Finding the biaxial strain in the (100) plane that gives Ga2SeS2 (Imm2) a chosen volume per atom

Our task is to find the biaxial strain in the (100) plane for which the volume per atom of Ga2SeS2 (Imm2) comes to 23.34 Å³, allowing a deviation of 0.07 Å³. The calculations are done with PET-MAD-S 1.6 in UPET 0.3.1. The calculations can only be run at the following settings: -1.2, 0, +1.2 and +2.4 %.

Our first calculation is at 0 %. The result is 22.88 Å³.

The result so far is too low. Since stretching a crystal usually gives it more volume, the next setting should lie on the side that corrects this, so we ran +2.4 %, which gave 23.89 Å³.

A straight line through the last two runs reaches the target at about +1.1 %. The nearest available setting is +1.2 %, which gives 23.38 Å³.

The value is within the tolerance, which completes the search after three runs.